## Searching crystals of space group Imma for a given longitudinal speed of sound

The search covers 12 crystals of space group Imma. For each candidate, VASP calculates the longitudinal speed of sound with PBEsol. The target is 7.6 km/s, with a tolerance of 0.2 km/s.

The table below gives the known mean nearest-neighbour distance of each candidate. The values are taken from earlier calculations.

<table>
<tr><th>candidate</th><th>mean nearest-neighbour distance (Å)</th></tr>
<tr><td>AlInO3</td><td>1.940</td></tr>
<tr><td>MgScGaO4</td><td>2.007</td></tr>
<tr><td>SrPbO3</td><td>2.234</td></tr>
<tr><td>CsSnI2Br</td><td>3.223</td></tr>
<tr><td>Li2HSCl</td><td>1.963</td></tr>
<tr><td>Y2HfTiO7</td><td>2.042</td></tr>
<tr><td>ZrHfSi2S2</td><td>2.576</td></tr>
<tr><td>K2Mg2SbP</td><td>2.953</td></tr>
<tr><td>Si2PbN4</td><td>1.885</td></tr>
<tr><td>MgGaInO4</td><td>2.024</td></tr>
<tr><td>Ca3SiS</td><td>2.745</td></tr>
<tr><td>Sr3SiO</td><td>2.647</td></tr>
</table>

The choice of candidates is guided by earlier results for crystals of space group Imma. In these, the longitudinal speed of sound is mostly lower when the mean nearest-neighbour distance is larger.

1. The first calculation is for Li2HSCl. The longitudinal speed of sound is 3.7 km/s.
2. This result is too low. The next candidate therefore has a smaller mean nearest-neighbour distance. It is Si2PbN4, with a mean nearest-neighbour distance of 1.885 Å. Its result is 7.6 km/s.

Its result matches the target of 7.6 km/s within the tolerance. This crystal is the one sought.